We look for the biaxial strain in the (001) plane at which Cs2IBrO6 (Cm) has a band gap of 3.41 eV, within 0.01 eV. The runs use r2SCAN+D4 in VASP. Geometries were taken from an earlier relaxation with PBEsol. The search is limited to -3, -2, -1 and 0 %. Runs at other settings are not possible.

A first calculation at 0 % returns 3.47 eV. The first run used an end setting and gave a value that was too high. Only settings on one side remain. The next is -2 %, which gives 3.31 eV. A linear estimate from the last two runs points to about -0.8 %. We run the nearest setting, -1 %, and get 3.41 eV. This lies within the tolerance of the target. The search took three runs.